Task: among 9 crystals that contain germanium, identify one whose minimum direct gap is 4.3 eV to within 0.1 eV. The minimum direct gap is obtained with WC calculations in Quantum ESPRESSO, one crystal at a time. The geometries used here come from relaxations with PBEsol.

Each candidate's mean atomic mass is already available and is listed here.

| candidate | mean atomic mass (u) |
|---|---|
| Cs2GePbI6 (Fm-3m) | 131 |
| GeO2 (P3_221) | 35 |
| Si2Ge (P3m1) | 43 |
| SiGeO4 (C2) | 27 |
| SrGeCO (P3m1) | 47 |
| TiGeO4 (Cmmm) | 31 |
| Si3Ge3N8 (Pm) | 30 |
| ZrHfGe2O8 (I-4m2) | 45 |
| LiGeBO4 (I-4) | 22 |

Earlier results suggest that, for crystals that contain germanium, a higher mean atomic mass usually comes with a smaller minimum direct gap, so we choose accordingly. The calculation for Cs2GePbI6, taken first, gives 0.8 eV. Below target, so the next candidate has a lower mean atomic mass. This is SrGeCO, at 47 u, giving 1.5 eV. Too low. We therefore take SiGeO4, whose mean atomic mass is lower (27 u), and obtain 4.4 eV. The result agrees with the target of 4.3 eV within the tolerance, so this is the crystal sought.